Our aim was to find a candidate among 13 crystals of space group P3m1 with a maximum zone-centre phonon frequency without LO shift within 30 cm⁻¹ of 219 cm⁻¹. The calculations were done one crystal at a time in UPET 0.3.1 with PET-MAD-S 1.6. Here are the bulk moduli of all the candidates, as found in earlier calculations.

```
candidate,bulk modulus (GPa)
ScAl4InN6,179
CuAuSnBi,82
Ga5In3Sb8,45
Zn2TeSe,53
Si5Ge6Sn,73
GeSnPb4,38
ZnHgS2,63
MgZrN2,164
Al3In3Sb4As2,50
Si4GeC5,203
Zn8Se3S5,69
Ti2Ta,122
B4Sb2AsP,128
```

Among crystals of space group P3m1, earlier results show that a higher maximum zone-centre phonon frequency without LO shift is mostly found where the bulk modulus is higher. This guided our choice.

First we calculated GeSnPb4: 180 cm⁻¹. Since this is too low, the next candidate should have a higher bulk modulus. We chose Ga5In3Sb8 (45 GPa) and got 218 cm⁻¹. So this is the crystal we were looking for.